Which of 10 crystals of three elements has a minimum direct gap of 7.69 eV, within 0.10 eV? The minimum direct gap is calculated for one candidate at a time with GLLB-SC in GPAW. Structures had previously been relaxed with r2SCAN. The table lists the known mean atomic mass of every candidate.

| candidate | mean atomic mass (u) |
|---|---|
| HfSiC2 (R3m) | 57.65 |
| Y2PF3 (Cmmm) | 44.30 |
| ZrAl2Ru (F-43m) | 61.56 |
| ZnCdSe2 (Pmc2_1) | 83.93 |
| Ga2InP3 (P3m1) | 57.86 |
| BaZrS3 (cubic perovskite) | 64.95 |
| SiGeO4 (C2) | 27.45 |
| ZrSiC2 (P3m1) | 35.83 |
| Al3InN4 (Pm) | 31.47 |
| TaZn2N3 (Cmc2_1) | 58.96 |

For crystals of three elements, earlier results indicate that the minimum direct gap mostly falls as the mean atomic mass rises: a higher mean atomic mass usually means a smaller minimum direct gap. This informs the selection.

The first candidate, Al3InN4, gives a minimum direct gap of 3.63 eV. Too low, so the search turns to a lower mean atomic mass, choosing SiGeO4 (27.45 u), which gives 7.70 eV. This crystal meets the criterion, and the search concludes after two runs.